Runs with PBEsol in VASP are used to find the biaxial strain in the (111) plane at which the mean nearest-neighbour distance of ZnO (zinc blende) equals 1.988 Å within 0.001 Å. Calculations are available only at the following settings: -1.5, 0, +1.5 and +3 %.

Starting at 0 %, the run gives 1.974 Å. The value so far is too low. Since stretching a crystal usually moves its atoms apart, the next run moves to +3 %, which gives 1.988 Å. The search is complete, since the result now meets the target of 1.988 Å within the tolerance. It used two runs.